Search over biaxial strain in the (0001) plane for a wanted minimum direct gap of PbSbAsO6 (P312)

Runs with LDA in VASP were made to find the biaxial strain in the (0001) plane at which PbSbAsO6 (P312) had a minimum direct gap of 2.334 eV, within 0.040 eV. The set of settings at which runs could be made was restricted to -2.4, -1.2, 0, +1.2 and +2.4 %.

The search began at +1.2 %, which gave 2.122 eV. Being too low, the first result alone did not indicate which way to move. A second run at -1.2 % gave 2.517 eV.

A linear estimate from the last two runs put the target at about -0.1 %, so the next run was made at the nearest available setting, 0 %. It gave 2.321 eV. This was within the tolerance of the target, and the search ended after three runs.